## Selecting one of the crystals that contain zirconium by its longitudinal speed of sound

Which of 12 crystals that contain zirconium has a longitudinal speed of sound of 6.84 km/s, within 0.10 km/s? To answer this, we calculate the longitudinal speed of sound of one candidate after another with PET-OMAD-S in UPET. Each candidate's mean atomic mass is known already, and the table below lists it.

| candidate | mean atomic mass (u) |
|---|---|
| ZrNbC2 (P4/mmm) | 52.0 |
| ZrPt (Cmcm) | 143.2 |
| ZrZnCu2 (Heusler) | 70.9 |
| ZrSnS4 (Imma) | 56.4 |
| ZrW2 (cubic Laves) | 153.0 |
| Zr3TiC4 (Pm-3m) | 46.2 |
| ZrS (rock salt) | 61.6 |
| ZrHfV2Re2 (Pmma) | 124.0 |
| ZrTa2C3 (Immm) | 81.5 |
| ZrZnCu2Se4 (I-4) | 74.9 |
| Zr2HfC2N (P3m1) | 66.5 |
| ZrHf6InN8 (Fm-3m) | 86.8 |

The choice is guided by a tendency seen in earlier results for crystals that contain zirconium: a higher mean atomic mass mostly goes with a lower longitudinal speed of sound.

We begin with ZrSnS4, for which the calculation gives 4.35 km/s. Since the value is too low, the next candidate should have a lower mean atomic mass. We choose Zr3TiC4 (46.2 u), which gives 8.04 km/s. From a linear estimate based on the last two results, the target should lie at a mean atomic mass of about 49.5 u. The nearest candidate left is ZrNbC2 (52.0 u), which gives 7.87 km/s. The closest result of the search was 7.87 km/s, obtained for ZrNbC2. It does not complete the exercise, however. The rule applied throughout, combined with the results so far, confines the wanted mean atomic mass to the interval from 52.0 u to 56.4 u, and no untried candidate has a value there. After three runs, the search is ended without a crystal being found.